Density of crystals of space group P222_1: search for a target value

Which of 15 crystals of space group P222_1 has a density of 4.45 g/cm³, within 0.10 g/cm³? The density is calculated with PBEsol in VASP 6.6.1, one candidate at a time.

The table lists the known mean atomic mass of every candidate.

| candidate | mean atomic mass (u) |
|---|---|
| ScInCu2S4 | 52 |
| GaInAu2S4 | 88 |
| GaC2N | 27 |
| AlGaCu2Se4 | 67 |
| PC2N | 17 |
| InTlAu2S4 | 105 |
| Li2ScInS4 | 38 |
| CdHgTeSe | 130 |
| Al2AgAuS4 | 61 |
| Sc2CuAgS4 | 49 |
| ZrHfSiO6 | 44 |
| AlGaAg2S4 | 55 |
| In4Sb2AsP | 101 |
| CdHgSeS | 106 |
| GaInAsP | 73 |

Earlier data on crystals of space group P222_1 show that the density is mostly higher where the mean atomic mass is higher. This holds for crystals of space group P222_1 and directs the search. The first candidate is CdHgTeSe, with a density of 6.86 g/cm³. Too high, so the search moves to a lower mean atomic mass. AlGaCu2Se4, with 67 u, gives 5.23 g/cm³. Linear estimation places the target at a mean atomic mass near 37 u. Among the candidates left, Li2ScInS4 lies nearest, at 38 u, and its result is 2.80 g/cm³. Too low, so the search moves to a higher mean atomic mass. Al2AgAuS4, with 61 u, gives 4.92 g/cm³. By a straight line through the two latest results, the target lies near a mean atomic mass of 56 u. The nearest remaining candidate is AlGaAg2S4, with 55 u, which gives 4.40 g/cm³. This crystal satisfies the target, and no further candidates are needed.